For MoSnTe2S2 (P-6m2), which pressure gives a lattice parameter c of 12.0688 Å? A result within 0.0300 Å counts. We find out with LDA in CP2K 2026.2. The calculations can be done at 0, 1.5, 3, 4.5 and 6 GPa. No other settings are available.

The first run, at 0 GPa, gives 12.3882 Å.

The last value was too high. Since pressure usually shortens the lattice parameters, the right move is toward 3 GPa. The result there is 12.0594 Å. Good, that is within the tolerance. No more runs are needed.